Selection of crystals of space group C2 by band gap

This memo describes a search among 15 crystals of space group C2 for one with a band gap of 2.5 eV, within 0.2 eV. Candidates are calculated one by one with PBEsol in Quantum ESPRESSO. The following table summarises the formation energy of the candidates, taken from earlier calculations.

```
candidate     formation energy (eV/atom)
HfSi2Ge3N8                       −0.6946
TaNbP2                           −1.0712
HfWO5                            −2.7389
ZrTi2O6                          −3.0735
TiWO5                            −2.5608
YSc6GaN8                         −1.7858
V2FeCuO7                         −1.8538
LiV2BiO7                         −2.1660
TiSi2O6                          −2.9145
Al3As2PO12                       −2.2049
ZnCdCu4Sn2S8                     −0.4619
LaYNb2O8                         −3.2426
ZrTaSi2Ge2                       −0.5227
Al5Ga2As7                        −0.3990
Cu2BrN                            0.2166
```

The selection relies on a trend seen in earlier results for crystals of space group C2: those with a higher formation energy mostly have a smaller band gap. The first candidate is HfSi2Ge3N8, whose band gap comes out as 1.8 eV. With the result too low, a candidate with a lower formation energy is selected, namely TaNbP2 at −1.0712 eV/atom. It yields 0.0 eV. The calculation for TaNbP2 runs against the rule of thumb, moving the result away from the target. Other influences besides the formation energy must be present. The search continues. Since the result falls short of the target, the next candidate should have a lower formation energy. This is HfWO5 (−2.7389 eV/atom), which gives 2.5 eV. The crystal sought has thus been found after three runs.